Finding a crystal with a target substitution energy among point defects in crystals that contain aluminium

In this example we have 12 point defects in crystals that contain aluminium and want to find one whose substitution energy is 0.94 eV, within 0.10 eV. The substitution energy is calculated for one candidate at a time, using PET-OMat-S in UPET.

Earlier calculations have already provided the change in volume per atom for every candidate, as shown in the table below.

```
candidate  crystal structure                                                               defect  change in volume (%)
AlCoCu2                 P4mm                                           Au-doped, cell of 32 atoms                   1.9
Al3Cu                   C2/m                                           Sn-doped, cell of 36 atoms                   2.4
Mn3AlIr4               Im-3m                                           Ge-doped, cell of 32 atoms                   0.4
Al7Co                    P-1                                           Mn-doped, cell of 32 atoms                   0.6
AlBN2                   P3m1   Sc-doped, −2% biaxial strain in the (0001) plane, cell of 32 atoms                   1.6
TiAl3                 I4/mmm                                           Hg-doped, cell of 36 atoms                   1.2
Al3NiCu                 P3m1                                           Ag-doped, cell of 30 atoms                   2.4
AlCo                  P4/mmm  Ge-doped, −0.5% biaxial strain in the (001) plane, cell of 32 atoms                   0.2
AlB2                  P6/mmm                                           Pb-doped, cell of 54 atoms                   4.2
Al2GaInO6                 R3                                           Sc-doped, cell of 40 atoms                   1.3
AlGaAsN                  R3m                                           Fe-doped, cell of 28 atoms                  −4.2
Al4As3P                P-43m                                           Pb-doped, cell of 32 atoms                   2.1
```

A helpful pattern comes from earlier results for point defects in crystals that contain aluminium: when the change in volume per atom is larger, the substitution energy is mostly higher too. We use this to decide where to look.

A first calculation for Fe-doped AlGaAsN gives −0.53 eV. The result is too low. Following our rule, we turn to Ge-doped AlCo, which has a larger change in volume per atom of 0.2 %, and obtain 0.95 eV. Since this result falls within the tolerance, we have found the crystal that matches 0.94 eV, after two runs.